The aim is to find the pressure at which the density of ScTaO4 (P-4m2) comes to 7.893 g/cm³, within 0.008 g/cm³. Calculations with PBEsol in GPAW 26.7.0 are used for this. Runs can be carried out at the following settings only: 0, 1.5, 3 and 4.5 GPa.

The first run, at 0 GPa, gives 7.726 g/cm³. As pressure raises the density, and the present result is too low, the setting 3 GPa lies on the appropriate side. Its run gives 7.841 g/cm³. Drawing a straight line through the last two results places the target at about 4.4 GPa. The run is made at 4.5 GPa, the nearest setting, and gives 7.896 g/cm³. The target is 7.893 g/cm³, and this result falls within the tolerance. The search ends after three runs.